The task is to find the pressure that brings the density of PbS (rock salt) to 7.642 g/cm³, within 0.030 g/cm³. Each run is a calculation with r2SCAN in VASP 6.6.1. Only the settings 0, 1.5, 3 and 6 GPa can be computed. Values between them are not available.

At 0 GPa, the starting point, the value is 7.451 g/cm³.

So far the result is too low. It is known that pressure raises the density. The search therefore moves to 1.5 GPa. The value there is 7.637 g/cm³.

The target of 7.642 g/cm³ is thus met. The search required two runs.